Setting the density of AlInAs2 (R3m) by varying the pressure

At what pressure does the density of AlInAs2 (R3m) reach 5.05 g/cm³, to within 0.03 g/cm³? We answer this with PBEsol calculations in VASP. Since calculations could be done at 0, 2, 4 and 8 GPa only, the question must be answered among these values.

The search opens with a run at 0 GPa, which gives 4.76 g/cm³. Because pressure raises the density and the current value is too low, the search moves to 4 GPa. The result there is 5.03 g/cm³. This lies within the tolerance, so 5.05 g/cm³ counts as reached after two runs in total.